Task: find the share of Hf replaced by Zr at which the lattice parameter a of BaSrHf2O6 (P4/mmm) reaches 4.2014 Å, within 0.0030 Å. Calculations use MACE-MPA-0+D3(BJ) in MACE 0.3.16. Runs are possible at 0, 25, 50, 75 and 100 % only.

We begin at 50 % and get 4.1766 Å. The value is below target. To find the direction, we run at 100 %. Result: 4.2032 Å. This falls within the tolerance, and the search is done. For reference, interpolation puts exactly 4.2014 Å at about 96.6 %.